The density of Se (P3_221) was to be brought to 5.35 g/cm³, within 0.01 g/cm³, by choosing the biaxial strain in the (10-10) plane. Each run used PBE+D3(BJ) in GPAW 26.7.0. Runs were possible only at -1.6, -0.8, 0, +0.8 and +1.6 %.

The search started at 0 %, which gave 5.42 g/cm³. It is known that stretching a crystal usually lowers its density. Because the current value was too high, +1.6 % was chosen next. It gave 5.35 g/cm³. That met the target of 5.35 g/cm³ within the tolerance, which closed the search.